## Setting the lattice parameter a of AgSbTeO (P3m1) by pressure

Which pressure gives AgSbTeO (P3m1) a lattice parameter a of 3.35 Å? A deviation of up to 0.02 Å is accepted. The lattice parameter a is calculated with PBE+D3(BJ) in VASP 6.6.1. Calculations can be done for 0, 2, 4 and 6 GPa and for no other setting.

We start at 0 GPa and get 3.51 Å.

So far the result is too high. We know that pressure usually shortens the lattice parameters. That points to 4 GPa, which gives 3.35 Å. This is within the tolerance. The search ends.